The aim is to find the biaxial strain in the (001) plane at which the band gap of Ga2BAs2P (Imm2) reaches 1.032 eV, within 0.005 eV. This is determined by a series of G0W0@r2SCAN calculations in VASP 6.6.1. The crystal structures used in these calculations had previously been relaxed with HSE06. Within this study, a crystal can be evaluated at 0, +1, +2 and +3 % only.

The initial setting is +3 %. This gives 0.927 eV. The first run lay at the limit of the available settings, and its value is too low. Of the settings left, +1 % is taken next. The result is 0.999 eV. A linear estimate from the two latest runs gives approximately +0.1 %. The nearest available setting is 0 %, where the result is 1.031 eV. This is within the tolerance around the target, and no further runs are needed. The search required three runs in total.